**Ba2TiSnO6 (Fm-3m): matching a target maximum zone-centre phonon frequency without LO shift by varying the biaxial strain in the (001) plane**

We searched for the biaxial strain in the (001) plane that gave Ba2TiSnO6 (Fm-3m) a maximum zone-centre phonon frequency without LO shift of 739 cm⁻¹, within 2 cm⁻¹. The calculations used PBEsol in VASP 6.6.1. Runs were possible only at -0.8, 0, +0.8 and +1.6 %.

The search began at 0 %, which gave 751 cm⁻¹. That was too high. One run did not show which way to go, so we tried +1.6 %. It gave 732 cm⁻¹.

We drew a straight line through the last two results. It hit the target near +1.01 %. We ran the closest setting, +0.8 %, and got 739 cm⁻¹. This was within the tolerance. The search stopped.